Which pressure brings AlB2N3 (P-6m2) to the wanted lattice parameter c?

Our target is a lattice parameter c of 18.45 Å for AlB2N3 (P-6m2), within 0.09 Å. We vary the pressure and calculate each setting with PBEsol+D3(BJ) in VASP. We restrict the search to 0, 2, 4 and 6 GPa, since the setup allows runs at these settings only.

We start at 0 GPa and get 19.31 Å.

The last run leaves the value too high. It is known that pressure usually shortens the lattice parameters. Accordingly, the next run takes 2 GPa, giving 18.49 Å.

The result matches 18.45 Å within the tolerance, and the search stops after two runs.